**Finding the right pressure for a chosen lattice parameter c in TeO3 (R-3c)**

At which pressure does the lattice parameter c of TeO3 (R-3c) reach 13.145 Å, within 0.006 Å? Calculations with PBE in VASP 6.6.1 can answer this. Runs were possible at a fixed set of settings only. These were 0, 5, 10 and 15 GPa.

The search begins at 0 GPa, with a result of 13.229 Å. The current value is too high. Here the physics helps, since pressure usually shortens the lattice parameters. The next setting is therefore 10 GPa. It gives 13.145 Å. The target is reached, and the search ends after two runs.